What biaxial strain in the (001) plane gives Si2GeSn (P-4m2) a maximum zone-centre phonon frequency without LO shift of 369.9 cm⁻¹, within 1.0 cm⁻¹? PBEsol calculations in GPAW 26.7.0 provide the answer. Calculations are available only at -2, -1, 0, +1 and +2 %.

The first run, at -1 %, gives 382.7 cm⁻¹. The value is too high. With one run the direction is unknown, so a second is made at 0 %, giving 376.6 cm⁻¹. By a straight line through the last two points the target lies at about +1.1 %. The run at +1 %, nearest to it, gives 370.6 cm⁻¹. That is close enough to 369.9 cm⁻¹. The search needed three runs in all.